Target minimum optical phonon frequency of Ca3PbF8 (Pm-3m): search over the biaxial strain in the (001) plane

The minimum optical phonon frequency of Ca3PbF8 (Pm-3m) is to be brought to 84.51 cm⁻¹, within 3.00 cm⁻¹, by choosing the biaxial strain in the (001) plane. Calculations use PBEsol in the unnamed plane-wave code. Only the settings -0.8, 0, +0.8 and +1.6 % are available for calculation.

Starting at +1.6 %, the result is 77.21 cm⁻¹. A value that is too low at the end of the range leaves only one direction open. This was the case for the first run. The next run used +0.8 %. The calculation gave 90.68 cm⁻¹. The results for +0.8 % and +1.6 % lie on either side of the target of 84.51 cm⁻¹. These two settings are neighbours in the available set. Both results miss the tolerance. The nearer one belongs to +0.8 % and equals 90.68 cm⁻¹. The target would be reached at about +1.17 % on a straight line between them.